The question is at which biaxial strain in the (0001) plane the strain normal to the plane of Pt2SbAs (P-6m2) reaches 1.0 %, within 0.2 %, and PBEsol calculations in VASP are used to find it. We can run the calculation at -2, -1, +1 and +2 % and at no other setting.

The search begins at +2 %, which gives -1.4 %. At this point the result is too low. We know that a crystal that is stretched in a plane usually gets thinner across it, so the search moves to +1 %, and that run gives -0.7 %. Following a linear estimate based on the last two runs, the target lies near -1.4 %. The nearest available choice, -1 %, gives 1.0 %. The result is within the tolerance, which ends the search after three runs.